Aim: find the pressure at which WMoTe4 (P-6m2) has a volume per atom of 25.41 Å³ (tolerance 0.10 Å³). Method: rev-vdW-DF2, run in VASP 6.6.1. Calculations are limited to the settings 0, 1.5, 3, 4.5 and 6 GPa.

Began at 3 GPa and got 23.88 Å³.

0 GPa next, because the value is too low and pressure lowers the volume per atom. Result: 25.41 Å³.

This is close enough to 25.41 Å³, so the search ends here, after two runs.